Among 8 crystals of two elements, one is sought whose mean nearest-neighbour distance equals 2.523 Å, to within 0.020 Å. Candidates are calculated one after another with PBEsol, using VASP 6.6.1. The candidates and their known values of the mean atomic mass are presented in the following table.

```
candidate,structure,mean atomic mass (u)
CuAu,CsCl type,130
VS2,rutile,38
Ag3Sn,Cu3Au type,111
LiBr,zinc blende,43
Ti3N2,R-3c,34
Y2C,R-3m,63
Ga3O4,Fd-3m,39
La2Ni7,R-3m,77
```

Prior results for crystals of two elements suggest that the mean nearest-neighbour distance is mostly larger where the mean atomic mass is higher, and the search makes use of this relation.

1. For Ti3N2, the first candidate, the mean nearest-neighbour distance is found to be 2.054 Å.
2. The value lies below the target. The next candidate is therefore La2Ni7, with a higher mean atomic mass of 77 u, and its calculation yields 2.528 Å.

Accordingly, this is the crystal sought, and no further candidates need to be examined.